Suppose we want the band gap of CaSnCl4 (P4/nmm) to be 2.62 eV, give or take 0.01 eV. What pressure is needed? Calculations with LDA, using PySCF, will tell us. Before these calculations, the crystal structures were relaxed with a different method, rev-vdW-DF2. We are limited to a fixed set of settings here, namely 0, 1, 2, 3 and 4 GPa, so no other values can be chosen.

At 0 GPa, the first run comes out at 2.70 eV. Our first run sat at one end of the range of settings, and the value it gave was too high. The only way forward is towards the other end, so we try 2 GPa next and obtain 2.55 eV.

A straight line through the last two runs reaches the target at about 1.1 GPa. The nearest setting available is 1 GPa, which gives 2.62 eV. This is near enough to 2.62 eV, so we stop after three runs.

The runs discussed above are collected in the table below, in the order in which they were carried out.

```
pressure (GPa)  band gap (eV)
0                        2.70
2                        2.55
1                        2.62
```